Candidate search by mean nearest-neighbour distance across crystals of space group R3m

Using the unnamed code with r2SCAN+D3(BJ)-ATM, 12 crystals of space group R3m are screened one at a time for a mean nearest-neighbour distance of 2.454 Å, within 0.010 Å.

The mean atomic mass of every candidate is already known and is listed below.

```
candidate,mean atomic mass (u)
Al2InBSb4,83.3
MoTeSe,100.8
Al2InBAs4,59.9
NaMoSO,41.7
Al3InBAs5,58.1
Ga2SbP,73.0
Mg3CdSiSnO8,32.9
Ga2TeSe,86.5
Ga4In4Bi3SbAs4,111.7
Al2InBP4,37.9
HfTi2Ta2Si5,77.7
ZnSnAsP,72.5
```

Among crystals of space group R3m, a higher mean atomic mass has mostly gone with a larger mean nearest-neighbour distance in earlier results, and the search uses this as a guide. Starting with Ga2TeSe gives a mean nearest-neighbour distance of 2.498 Å. That is too high, so a crystal with a lower mean atomic mass is next: Al2InBSb4, with a mean atomic mass of 83.3 u. It gives 2.542 Å. Contrary to the trend, Al2InBSb4 moves the result away from the target. The search proceeds with mean atomic mass as a rough guide only. With the result too high, the search moves to ZnSnAsP, whose mean atomic mass is 72.5 u, a lower value. It yields 2.451 Å. That matches the target of 2.454 Å, and the search ends after three runs.